This search looks for the biaxial strain in its plane at which the band gap of MoTe2 (single layer) comes to 1.37 eV, within 0.03 eV. Each run uses GLLB-SC in GPAW 26.7.0. These calculations start from structures relaxed with a different method, PBE. Only the values 0, +1.5, +3 and +6 % can be sampled in the calculations.

We start at 0 %. The result is 1.53 eV. Run one used the outermost setting, and the value came out too high. The remaining settings are all on one side. The search moved to +3 %. This run gave 1.22 eV.

The last two runs, joined by a straight line, point to about +1.5 %. At +1.5 %, the nearest available setting, the result is 1.36 eV. The value is within the tolerance. No further runs are needed. The search took three runs.